At which pressure does the change in volume per atom of Rb (bcc) reach -41.4 %, within 1.0 %? Calculations with PBEsol in VASP answer this. Calculations can only be carried out at the following settings: 2, 4, 6 and 8 GPa.

The first run, at 6 GPa, gives -48.3 %. Since the result is too low and one point alone does not give a direction, a second run follows at 2 GPa. The result is -30.0 %.

The linear estimate from the last two runs is about 4.5 GPa. The closest setting we can use is 4 GPa, and there the result is -41.5 %. That result is close enough to -41.4 %, and the search stops after three runs.